Among 14 crystals that contain selenium, we look for one with a minimum direct gap of 1.314 eV, within 0.200 eV, calculating the minimum direct gap with PBE+D3(BJ) in GPAW 26.7.0 for one candidate at a time. Structural relaxation was carried out separately, with r2SCAN, ahead of these calculations. We start from the mean atomic mass, known in advance for all candidates:

| candidate | structure | mean atomic mass (u) |
|---|---|---|
| MgHgSe2 | R3m | 96 |
| BiSbSe4 | Cmcm | 108 |
| K6ZnSe4 | P6_3mc | 56 |
| Cd2TeSe | R3m | 108 |
| Cd2TeSe | P3m1 | 108 |
| Cd2TeSe | P-4m2 | 108 |
| BeSe | zinc blende | 44 |
| MgHgSe2 | P6_3mc | 96 |
| BiPSe4 | Cmcm | 93 |
| GeSe2O6 | P2_1/c | 36 |
| MgSe | wurtzite | 52 |
| CaMg2CdSe4 | Cm | 65 |
| Na4SeS | P4/mmm | 34 |
| MgSe | zinc blende | 52 |

We are guided by earlier results for crystals that contain selenium, in which a higher mean atomic mass mostly came with a smaller minimum direct gap.

Calculating Cd2TeSe (R3m) first, we find a minimum direct gap of 0.212 eV. Being below the target, this calls for a candidate with a lower mean atomic mass. BiPSe4, at 93 u, gives 0.328 eV. To bring the result up, we pick a crystal with a lower mean atomic mass, namely CaMg2CdSe4 (65 u), and obtain 1.998 eV. None of the candidates left untried has a mean atomic mass between 65 u and 93 u, which is where the results and the search rule place the crystal we want. We therefore close the search without a match. Of all the crystals computed, CaMg2CdSe4 came nearest, at 1.998 eV.